Selecting from zinc-doped crystals by substitution energy

Calculations with PBEsol in VASP 6.6.1 are used to find which of 9 zinc-doped crystals has a substitution energy of 1.1 eV to within 0.1 eV, treating one candidate at a time. For each candidate, the distance to the site's neighbours has already been calculated. The values are as follows.

\begin{tabular}{lrrr}
\hline
candidate & crystal structure & defect & mean distance to neighbours (Å) \\
\hline
Al2In3Sb3As2 & R3m & Zn-doped, cell of 30 atoms & 2.5918 \\
Fe9Co7 & Pm-3m & Zn-doped, cell of 32 atoms & 2.4701 \\
GaAlAs2 & P3m1 & Zn-doped, cell of 36 atoms & 2.4399 \\
In3SbAs2 & Cm & Zn-doped, cell of 24 atoms & 2.5476 \\
LiTiO2 & R-3m & Zn-doped, cell of 28 atoms & 2.0952 \\
NbAl5 & R-3c & Zn-doped, cell of 36 atoms & 2.8194 \\
AlN & zinc blende & Zn-doped, cell of 54 atoms & 2.0012 \\
GaInSbAs & P3m1 & Zn-doped, cell of 36 atoms & 2.5631 \\
CoNi2Si6 & P-3m1 & Zn-doped, cell of 36 atoms & 2.4428 \\
\hline
\end{tabular}

The choice of the next candidate is guided by earlier results for zinc-doped crystals, in which a larger distance to the site's neighbours is mostly accompanied by a lower substitution energy.

1. The first crystal taken up is Zn-doped Fe9Co7, and its substitution energy is found to be 0.4 eV.
2. This is below the target, so a crystal with a smaller distance to the site's neighbours is taken next. The choice is Zn-doped GaAlAs2, whose distance to the site's neighbours is 2.4399 Å, and it gives 0.8 eV.
3. The result lies below the target. Moving to a smaller distance to the site's neighbours, the next candidate is Zn-doped LiTiO2 (2.0952 Å), which gives 3.2 eV.

After three runs, the search ends without a crystal at the target of 1.1 eV. The results obtained and the search rule place the expected distance to the site's neighbours between 2.0952 Å and 2.4399 Å, but no candidate that remains untested lies in that range. The nearest value was recorded for Zn-doped GaAlAs2, at 0.8 eV.